Screening lead-doped crystals for a target substitution energy

Out of 8 lead-doped crystals, we want the one with a substitution energy of 8.78 eV, within 0.20 eV. Calculations use PBEsol in VASP 6.6.1 and treat one candidate at a time.

The distance to the site's neighbours of every candidate is already known from previous calculations. The values are collected here:

```
candidate  crystal structure                                                                defect  mean distance to neighbours (Å)
GaAlAs2                 P3m1                                            Pb-doped, cell of 36 atoms                             2.75
TaNb2VN4                Pmm2                                            Pb-doped, cell of 32 atoms                             2.36
HfTaMoSi6                 P2                                            Pb-doped, cell of 36 atoms                             2.88
Zr2Hf2C3N               R-3m                                            Pb-doped, cell of 32 atoms                             2.44
GaSbP6                   R3m    Pb-doped, +2% biaxial strain in the (0001) plane, cell of 32 atoms                             2.93
Al7GaN8                 Cmmm                                            Pb-doped, cell of 32 atoms                             2.26
AlInCdO4                 R3m  Pb-doped, +1.5% biaxial strain in the (0001) plane, cell of 28 atoms                             2.30
Al2GaAsP2               P3m1                                            Pb-doped, cell of 24 atoms                             2.67
```

For lead-doped crystals, earlier results suggest a simple rule: a larger distance to the site's neighbours usually means a lower substitution energy. We let this rule steer the search.

1. The first candidate is Pb-doped GaAlAs2, and its substitution energy comes out as 1.52 eV.
2. With the value too low, the next choice is Pb-doped Al7GaN8, which has a smaller distance to the site's neighbours of 2.26 Å and gives 8.77 eV.

So this is the crystal we were looking for.